### Biaxial strain in the (10-10) plane as a means of setting the in-plane stress of SiO2 (P6_222)

At which biaxial strain in the (10-10) plane does the in-plane stress of SiO2 (P6_222) come to -6.6 GPa, to within 0.6 GPa? Calculations with PBEsol in VASP are used to answer this. Calculations are available only at the following settings: -3, -1.5, +1.5 and +3 %.

The initial setting is -1.5 %, and the corresponding result is -3.1 GPa. So far the result is too high. It is known that more stretching needs more tensile stress. The search therefore moves to -3 %, which yields -6.3 GPa. This lies within the tolerance around the target of -6.6 GPa, and the search ends after two runs.